Which value of the biaxial strain in its plane gives BiCl3 (single layer) the wanted band gap

We sought the biaxial strain in its plane at which the band gap of BiCl3 (single layer) reaches 3.31 eV, within 0.01 eV. The band gap was calculated with PBE in FLEUR. The structures used here had been relaxed with PBEsol. Only -2.4, -1.2, 0, +1.2 and +2.4 % are available as settings for the runs.

A first calculation at 0 % yields 3.45 eV. Since the result is too high, we tried −1.2 % to see the trend. It gives 3.50 eV.

The linear estimate is +3.4 %. The nearest setting we can use is +2.4 %. It gives 3.31 eV. This meets the target within the tolerance. The search required three runs.